We want an in-plane stress of 6.79 GPa for NbN (NiAs type), within 0.70 GPa. The setting to change is the biaxial strain in the (0001) plane. All runs are PBE calculations in SIESTA 5.4.2. The choice is limited to -1, -0.5, +0.5 and +1 %. A run at a setting in between is not possible.

Our first calculation is at -1 %. It yields -7.39 GPa. So far the result is too low. Because more stretching needs more tensile stress, the next setting is +0.5 %. It gives 3.36 GPa. A straight line through the last two runs reaches the target at about +0.98 %. The nearest available setting is +1 %. It gives 6.54 GPa. The result lies within the tolerance of the target value. We stop.

All runs described above are listed here in order.

```
strain (%)	in-plane stress (GPa)
-1	-7.39
0.5	3.36
1	6.54
```